Our task is to find, among 9 sheets that contain oxygen, a crystal whose ionisation energy is 5.365 eV, within 0.100 eV. Each candidate is calculated in turn with rVV10, using VASP. Earlier calculations give the following values of band gap for the candidates.

| candidate | form | band gap (eV) |
|---|---|---|
| NbBr2O | single layer | 0.85 |
| PbO | 4 layers | 1.42 |
| AuHO2 | 2 layers | 1.29 |
| PdPtTe4O10 | 2 layers | 0.46 |
| HfW2O8 | 3 layers | 3.64 |
| Al2Si4O11 | 2 layers | 3.99 |
| ZnWO4 | 2 layers | 3.18 |
| PbSeO3 | 3 layers | 2.80 |
| CaCl2O4 | single layer | 2.74 |

A useful guide comes from earlier results for sheets that contain oxygen. Those with a larger band gap mostly have a higher ionisation energy, so we pick candidates with this in mind. Our first candidate, AuHO2, has an ionisation energy of 6.694 eV. This is too high, so we turn to a crystal with a smaller band gap: PdPtTe4O10, whose band gap is 0.46 eV. It gives 4.561 eV. A linear estimate from the last two results points to a band gap of about 0.77 eV. Of those left, NbBr2O is nearest at 0.85 eV. It gives 5.839 eV. The search stops here without finding the crystal. The rule we followed, together with what we have computed, points to a band gap between 0.46 eV and 0.85 eV, but no candidate left to try has a value there. Of the crystals examined, NbBr2O came nearest, with 5.839 eV.